There are 11 crystals with the cubic perovskite structure. We need one with a minimum direct gap of 6.36 eV within 0.10 eV. Each candidate is run separately with PBEsol+D3 in SIESTA 5.4.2.

Known mean atomic mass for all candidates:

```
candidate	mean atomic mass (u)
AlBiO3	57
KHgF3	59
KCdF3	42
LaAlO3	43
CaSiO3	23
NaMgF3	21
KMgF3	24
SrSiO3	33
KPbF3	61
RbCdF3	51
CsCdF3	60
```

Earlier results for crystals with the cubic perovskite structure show that a higher mean atomic mass mostly goes with a smaller minimum direct gap. This guides the choice.

Start: LaAlO3, with a minimum direct gap of 3.54 eV. Too low. Next is a crystal with a lower mean atomic mass: NaMgF3, at 21 u. It gives 6.42 eV. This is the crystal in question, and the search is done.